## Finding a target density of states near the Fermi level among crystals that contain ruthenium

The search covers 10 crystals that contain ruthenium. Target: a density of states near the Fermi level of 0.56 states/eV per atom, within 0.02 states/eV per atom. Each run is one LDA calculation in FLEUR MaX-R8.1 for one candidate. The structures used here come from an earlier relaxation with r2SCAN.

The mean atomic mass is already known for each candidate. The table lists it.

<table>
<tr><th>candidate</th><th>structure</th><th>mean atomic mass (u)</th></tr>
<tr><td>Al3Ni2Ru</td><td>P-3m1</td><td>49.9</td></tr>
<tr><td>RhRu3</td><td>Pmm2</td><td>101.5</td></tr>
<tr><td>ZrRuP</td><td>P-62m</td><td>74.4</td></tr>
<tr><td>V2RuMo</td><td>Heusler</td><td>74.7</td></tr>
<tr><td>RuSi</td><td>Pnma</td><td>64.6</td></tr>
<tr><td>TiPtRu2Si4</td><td>Pm</td><td>69.7</td></tr>
<tr><td>RuMo</td><td>WC type</td><td>98.5</td></tr>
<tr><td>Ti3Ru2W</td><td>P4/mmm</td><td>88.3</td></tr>
<tr><td>TiNbRu2</td><td>Heusler</td><td>85.7</td></tr>
<tr><td>Al3Ru2</td><td>P-3m1</td><td>56.6</td></tr>
</table>

For crystals that contain ruthenium, a higher mean atomic mass mostly means a higher density of states near the Fermi level. We use this to choose the next candidate. We start with RhRu3. The result is 0.89 states/eV per atom. The result is above the target. Next: a crystal with a lower mean atomic mass, namely V2RuMo (74.7 u). Result: 0.56 states/eV per atom. So this is the crystal we were looking for.